## Setting the minimum direct gap of BiSbSe3 (single layer) by adjusting the biaxial strain in its plane

This search targets a minimum direct gap of 0.983 eV (within 0.007 eV) for BiSbSe3 (single layer) by varying the biaxial strain in its plane. All runs use PBEsol in GPAW. Only the settings 0, +1, +2 and +4 % could be computed, so the answer has to be chosen from among them.

My first run, at +2 %, gives 0.945 eV.

The value lies below the target. With only one point I cannot tell the direction, so I try +1 % next and obtain 0.979 eV.

This is close enough to 0.983 eV to meet the tolerance, and I stopped there.